Our goal: tune the thickness of a film with (11-20) faces until the band gap of MgS2 (R-3m) comes to 1.400 eV, to within 0.004 eV. Each run is an r2SCAN+D4 calculation done in the unnamed plane-wave code. The crystal structures were relaxed beforehand with r2SCAN, and these calculations start from those structures. The list of possible settings is short: 4, 10, 15.9 and 21.9 Å. Nothing outside that list can be run.

A first run at 4 Å gives 2.090 eV. Starting at the edge of the available settings gave a value above what we want. Nothing lies past that edge, so the search can only continue inward, with 10 Å. That run gives 1.409 eV. The last step helped but didn't go far enough. At 21.9 Å, further along, we get 1.390 eV. Now the target is bracketed by 10 Å and 21.9 Å. The next run is at 15.9 Å, in between, and it gives 1.400 eV. Close enough, so no further runs are needed.